The biaxial strain in the (0001) plane at which Sb (R-3m) attains a given strain normal to the plane

A search was made for the biaxial strain in the (0001) plane at which the strain normal to the plane of Sb (R-3m) equals 1.22 % to within 0.20 %, using SevenNet-0 as implemented in SevenNet 0.13.0. Calculations are available only at -2, -1, +1 and +2 %, so the search is confined to these settings.

A first run at +1 % produces -1.03 %. It is known that a crystal that is stretched in a plane usually gets thinner across it. As the result so far was too low, the search continued with -2 %, yielding 2.27 %. Drawing a straight line through the last two points suggests a setting of about -1.0 %. The calculation at -1 %, the nearest possible value, gives 1.11 %. This is close enough to the target of 1.22 %, and the search ended after three runs.